## SnPbTeS (P4/mmm): adjusting the pressure to match a given mean nearest-neighbour distance

The task: find the pressure at which SnPbTeS (P4/mmm) has a mean nearest-neighbour distance of 3.021 Å, give or take 0.003 Å. Each trial is a revTPSS calculation run in VASP 6.6.1. For this exercise, a calculation can be done at 0, 1, 2 and 3 GPa, but not in between or beyond these values.

As a starting point we take 1 GPa, which gives 3.055 Å. The value so far is too high. Since pressure usually brings the atoms closer together, the next setting should be 2 GPa. It gives 3.037 Å. A straight line through the last two runs reaches the target at about 2.9 GPa. The nearest available setting is 3 GPa, and it gives 3.020 Å. That is within the tolerance of the target, so no further runs are needed.